### Finding the pressure that gives Si4GeSnC4 (P3m1) a chosen density

This search asks which pressure gives Si4GeSnC4 (P3m1) a density of 4.499 g/cm³, with a tolerance of 0.010 g/cm³. The answer comes from a series of calculations with rev-vdW-DF2 in VASP. Only 0, 2, 4 and 6 GPa are available as settings for the runs, and any answer must be chosen from among them.

Our first calculation, at 4 GPa, yields 4.540 g/cm³.
Because the current value is too high, we need to push it the other way. Here a basic physical fact helps: pressure raises the density. Following it, we choose 2 GPa and obtain 4.470 g/cm³.
No setting hits the target 4.499 g/cm³ within the tolerance. It lies between the results for 2 GPa and 4 GPa, two neighbouring settings, and 2 GPa is the nearer of them, with 4.470 g/cm³. A straight line between those two results would meet the target at about 2.8 GPa.